For MoN2 (P6_3/mmc), the maximum zone-centre phonon frequency without LO shift should be 1193.68 cm⁻¹, within 5.00 cm⁻¹. Which pressure gives this? PBEsol calculations in VASP are used to find out. The choice of setting is limited to 0, 5, 10, 15 and 20 GPa.

At 0 GPa, the first run gives 1137.98 cm⁻¹.

The first value was too low, and it came from an end setting. Only one direction is open. The next run uses 10 GPa and gives 1190.41 cm⁻¹. That is close enough. The search took two runs.